Tuning the minimum direct gap of Ba2TaBiO6 (Pmm2) through the strain along [010] under uniaxial stress

The aim of this part of the work was to locate the strain along [010] under uniaxial stress for which the minimum direct gap of Ba2TaBiO6 (Pmm2) equals 2.635 eV within a tolerance of 0.005 eV. The calculations were carried out with rSCAN in VASP 6.6.1. The geometries underlying these results were relaxed with PBEsol in a preceding step. Since runs are possible only at -3, -2, -1 and 0 %, the answer is restricted to these values.

An initial calculation at 0 % yields 2.608 eV. With the first run at the edge of the range giving too low a value, the search could continue in one direction only, and the run at −1 % then gave 2.634 eV. The result is thus within the tolerance, and the search concluded after two runs in total.